## Finding the share of Cd replaced by Mg at which ZnCdO2 (P3m1) has the desired lattice parameter a

The task is to find the share of Cd replaced by Mg that gives ZnCdO2 (P3m1) a lattice parameter a of 3.380 Å within 0.006 Å. Each run is a PBEsol calculation in VASP 6.6.1. The set of possible settings is fixed: 0, 25, 50, 75 and 100 %.

Starting at 75 %, the result is 3.305 Å.

Too low, and one result says nothing about the direction. The next run, at 50 %, gives 3.332 Å.

Linearly, the last two runs point to about 6 %. The nearest setting is 0 %, and the calculation there gives 3.379 Å.

That is within the tolerance, so the search stops here.